Goal: find among 8 crystals that contain ruthenium a crystal whose Fermi velocity is 4.612 ×10⁵ m/s, within 0.020 ×10⁵ m/s. Each candidate was calculated separately with vdW-DF-C09 in SIESTA. From earlier calculations we had the following values of volume per atom for the candidates.

| candidate | volume per atom (Å³) |
|---|---|
| RuW (WC type) | 14.651 |
| TaRu3 (Cu3Au type) | 14.408 |
| NiRuBi2 (P-3m1) | 20.194 |
| Ta2RuRe (Heusler) | 15.805 |
| PtRu (P4/mmm) | 14.237 |
| TaAlRu2 (P4/mmm) | 14.549 |
| VRu3 (Cu3Au type) | 13.367 |
| CuRu (Cmmm) | 12.874 |

The choice followed earlier results for crystals that contain ruthenium, in which a larger volume per atom was mostly accompanied by a higher Fermi velocity. The first candidate was CuRu, and its Fermi velocity came out as 3.519 ×10⁵ m/s. Too low. The next candidate, Ta2RuRe, had a larger volume per atom of 15.805 Å³ and came out at 4.623 ×10⁵ m/s. The result was within the tolerance, and the search ended with this crystal.